The volume per atom of LiZnP (half-Heusler) is to be brought to 14.6 Å³, within 0.1 Å³. The required pressure is found by runs with LDA, done in ABINIT. The runs are limited to 0, 3, 6, 9 and 12 GPa.

The search is started at 6 GPa. The result is 13.6 Å³. The present value is too low. The side to search is set by a known relation: pressure lowers the volume per atom. Accordingly 0 GPa is used. It yields 14.6 Å³. The target of 14.6 Å³ is therefore reached within the tolerance. The search stops here.